The biaxial strain in the (001) plane at which the strain normal to the plane of GaSb (zinc blende) reaches −1.982 %, within 0.200 %, is sought by calculations with PET-MAD-S 1.6 in UPET. Calculations can be carried out at -2, -1, +1 and +2 % and at no other settings.

A first run is made at +1 % and gives −0.948 %.
The value obtained so far is too high. Since a crystal that is stretched in a plane usually gets thinner across it, +2 % was run next, and −1.866 % was obtained.
With this, −1.982 % is reached within the tolerance, and no further setting is tried.